For ZnSe (zinc blende), the biaxial strain in the (001) plane that gives a volume per atom of 22.614 Å³, within 0.030 Å³, is sought with Stillinger-Weber calculations in LAMMPS. Only the settings -2.4, -1.6, -0.8 and 0 % are available for runs.

The search starts at -1.6 % and gets 22.420 Å³.

It is known that stretching a crystal usually gives it more volume. With the current value too low, the next setting is -0.8 %, giving 22.596 Å³. The result lies within tolerance, and the search is complete after two runs.